# Tuning the minimum direct gap of GaN (wurtzite) by biaxial strain in the (10-10) plane

The question here is the biaxial strain in the (10-10) plane at which the minimum direct gap of GaN (wurtzite) comes to 2.63 eV, within 0.02 eV. It is answered by calculations with mBJ in VASP. Before these calculations, the structures were relaxed with r2SCAN. Calculations can be done at 0, +1, +2 and +3 % and at no other setting.

The search begins at 0 %, with a result of 3.12 eV. A value that is too high at the outermost setting leaves a single direction open. The search therefore continues with +1 % and obtains 2.97 eV. A straight line through the two latest results crosses the target near +3.3 %. The closest available setting is +3 %, and it yields 2.64 eV. This is within the tolerance, and the search ends.